**Static permittivity of SrCu2O2 (I4_1/amd) as a function of strain along [110] under uniaxial stress**

The target is a static permittivity of 14.61 for SrCu2O2 (I4_1/amd), within 0.04. The setting to vary is the strain along [110] under uniaxial stress. Each run uses PBEsol in the unnamed plane-wave code. Runs are possible only at -1.6, -0.8, 0, +0.8 and +1.6 %.

At +0.8 %, the first run gives 15.07. The value is above the target. The direction is not yet known. A second run at 0 % gives 14.82. From the last two runs, a straight line puts the target at about -0.67 %. The nearest setting is -0.8 %. There we get 14.62. That is close enough. The search took three runs.